The task is to find the share of P replaced by Sb at which the mean nearest-neighbour distance of ZnGeP2 (I-42d) reaches 2.460 Å, within 0.005 Å. Each run is an HSE06 calculation in VASP 6.6.1. Only the settings 0, 25, 50, 75 and 100 % are supported for runs.

The first run, at 0 %, gives 2.342 Å. With the first run at an end of the range and its value too low, only one direction is left to explore. The workflow continues with 50 %: 2.451 Å. The direction was right, the step too small. Continuing to 75 % gives 2.474 Å. Between 50 % and 75 % the result passes the target of 2.460 Å, but both values stay outside the tolerance and no further setting is available. The best result is 2.451 Å, at 50 %. A straight line through the two results reaches the target at about 60 %.